The target is a band gap of 3.99 eV for ZrHf3O8 (P1), to within 0.01 eV. Runs with PBE in CP2K at different values of the biaxial strain in the (001) plane are used to locate it. The geometries were taken from an earlier relaxation with r2SCAN. The calculations are restricted to the following settings: -1.5, -0.75, 0, +0.75 and +1.5 %.

The initial setting is 0 %, and it gives 4.07 eV.

This is too high, and a single run does not show which way to go. A second run at -1.5 % gives 4.18 eV.

Based on a linear estimate through the last two runs, the target should lie at about +1.09 %. At +0.75 %, the nearest available setting, the result is 4.02 eV.

Drawing a straight line through the two most recent points gives roughly +1.17 % for the target. The closest setting we can use is +1.5 %, and it yields 3.95 eV.

Between +0.75 % and +1.5 % the result passes the target of 3.99 eV, but neither of these neighbouring settings lands within the tolerance. The best available result is 4.02 eV, from +0.75 %. Linear interpolation places the target at roughly +1.07 %.